The pressure at which the density of Sc2SeS2 (I-4m2) attains 3.52 g/cm³, to within 0.01 g/cm³, is to be determined. For this purpose, calculations are carried out with LDA using the unnamed plane-wave code. The settings open to calculation are restricted to 0, 1.5, 3 and 6 GPa.

The starting point is 0 GPa, for which 3.39 g/cm³ is found. The value obtained so far is too low. Since pressure raises the density, the next run is made at 3 GPa, which gives 3.52 g/cm³. With this result the target of 3.52 g/cm³ is reached within the tolerance, and the search is ended.